Which of 11 crystals of space group Cm has a band gap of 4.6 eV, within 0.1 eV? We answer this one candidate at a time. Each calculation uses LAK in VASP. The crystal structures were relaxed beforehand with PBE.

The mean atomic mass is known for all candidates. The table gives it.

| candidate | mean atomic mass (u) |
|---|---|
| ZrHfTi2Si8 | 49 |
| Sc2TiSiO7 | 25 |
| SrHfSb6 | 125 |
| Si3Ge4Sn3 | 73 |
| Ge4Sn3C3 | 68 |
| GaIn3Sb2As2 | 101 |
| Al2GaInO6 | 33 |
| Si3Ge2PbC2 | 58 |
| Si3Ge13 | 64 |
| MgCdSn2O6 | 47 |
| GaIn3O6 | 51 |

For crystals of space group Cm, mean atomic masses and band gaps mostly move in opposite directions in earlier results. So a higher mean atomic mass points to a smaller band gap. The choice follows this rule.

The first calculation is for Al2GaInO6. It yields 3.4 eV.

The value falls short of the target. We pick a lower mean atomic mass. Sc2TiSiO7 has 25 u and yields 4.6 eV.

This crystal fits. The search is complete after two runs.